Among 12 films with (11-20) faces, an electron affinity of 2.794 eV (tolerance 0.090 eV) is sought. Each candidate is calculated in turn with HSE06 using VASP. Structure relaxation was done separately, with PBE, before these calculations.

Candidates and their band gap, from prior calculations:

```
candidate	crystal structure	film	band gap (eV)
KYS2(11-20)	R-3m	6.1 Å	2.8
Pb2TeSe(11-20)	R-3m	9.0 Å	1.6
ZnHgSe2(11-20)	P3m1	8.5 Å	2.0
Hg3TeSeS(11-20)	P3m1	4.5 Å	1.9
CaMgAl4Si4(11-20)	–	8 Å, Mg at the surface	0.5
SrMgTeSe(11-20)	R3m	8.7 Å	2.6
B2PN(11-20)	P3m1	4.3 Å	1.1
MgCd2Te3(11-20)	P3m1	7.0 Å	2.5
ZnS(11-20)	R3m	3.8 Å	4.2
InN(11-20)	wurtzite	9.0 Å	1.1
AlInAsP(11-20)	R3m	6.2 Å	1.1
Al2SbAs(11-20)	R3m	6.3 Å	0.7
```

For films with (11-20) faces, previous results link a larger band gap to a smaller electron affinity in most cases, which informs the next choice.

The search starts with ZnHgSe2(11-20), which gives 4.230 eV.

The value is above the target, so ZnS(11-20) comes next. Its band gap, 4.2 eV, is larger, and its result is 2.804 eV.

This is the crystal that was looked for, after two runs.